Search among crystals with the rock-salt structure for a wanted maximum zone-centre phonon frequency without LO shift

The question was which of 14 crystals with the rock-salt structure would give a maximum zone-centre phonon frequency without LO shift of 254 cm⁻¹, with a tolerance of 10 cm⁻¹. Candidates were calculated one after the other with LDA in CP2K.

Before the search began, we collected the bulk modulus of each candidate from earlier calculations, as shown in the table.

| candidate | bulk modulus (GPa) |
|---|---|
| InAs | 76 |
| AlN | 267 |
| LaTe | 67 |
| ZrC | 254 |
| ScP | 111 |
| ZnTe | 69 |
| LaS | 97 |
| FeO | 238 |
| CdO | 160 |
| GaN | 244 |
| CdTe | 61 |
| ZrAs | 136 |
| SnAs | 76 |
| LaSe | 84 |

Earlier results for crystals with the rock-salt structure showed that those with a higher bulk modulus mostly had a higher maximum zone-centre phonon frequency without LO shift, and this guided the choice of candidates.

First, CdO was calculated, giving a maximum zone-centre phonon frequency without LO shift of 266 cm⁻¹. With the result too high, we chose ZrAs, whose bulk modulus of 136 GPa was lower. Its calculation gave 248 cm⁻¹. With this result close enough to 254 cm⁻¹, the search among the crystals was complete.